Searching crystals that contain gallium for a target band gap

The aim is to find, among 10 crystals that contain gallium, one with a band gap of 2.2 eV to within 0.1 eV. I compute the band gap for one candidate at a time using r2SCAN+D3(BJ) in the unnamed plane-wave code.

The formation energy of each candidate is known from earlier calculations and is listed in the table below.

\begin{tabular}{lr}
\hline
candidate & formation energy (eV/atom) \\
\hline
GaInP2 (P3m1) & -0.394 \\
GaIn3Se3S (P3m1) & -0.675 \\
Ga4Se3S (Cm) & -0.715 \\
Ga2SnI6 (R3) & -0.787 \\
GaTlSeS (P-6m2) & -0.461 \\
GaBSbN (P-6m2) & 0.596 \\
Ga4Se3S3 (P2/m) & -0.620 \\
Ga4Te2SeS (Cm) & -0.560 \\
AlGa2Tl3Se3S3 (Cm) & -0.504 \\
Ga3In3TeSe5 (Cm) & -0.617 \\
\hline
\end{tabular}

I guide the selection by a trend seen in earlier results for crystals that contain gallium: a higher formation energy mostly comes with a smaller band gap. I begin with AlGa2Tl3Se3S3 and find a band gap of 0.6 eV. Too low. A crystal with a lower formation energy comes next, namely Ga2SnI6 at -0.787 eV/atom, which gives 2.2 eV. The value agrees with 2.2 eV within the tolerance, so this crystal is the answer to the search.